We want the mean nearest-neighbour distance of ZrHfTiN3 (P3m1) to be 2.226 Å, within 0.001 Å. The question is which biaxial strain in the (0001) plane gives this. Calculations with PBE in VASP answer it. Only the following settings can be computed: -1.5, -0.75, 0, +0.75 and +1.5 %.

Start with 0 %. The calculation returns 2.212 Å.

We have a value that is too low. It is known that stretching a crystal usually moves its atoms apart. This points to +1.5 % as the next setting. That run gives 2.226 Å.

This value is close enough to the target of 2.226 Å. The search stops here.